This search concerned the shear strain between [11-20] and [0001] needed for InAlSb2 (R3m) to reach a minimum direct gap of 0.20 eV, within 0.01 eV. The minimum direct gap was calculated with PBE+D3, using CP2K. The calculations were restricted to the settings 0, +2.25, +4.5 and +6.75 %, and no other values were accessible.

The search began at +4.5 %, which gave 0.24 eV. The value lay above the target, but one run did not indicate the direction of change. A second run at +2.25 % gave 0.28 eV.

A straight line through the last two runs reached the target at about +6.7 %. The nearest available setting was +6.75 %, which gave 0.20 eV. This met the target within the tolerance, which concluded the search.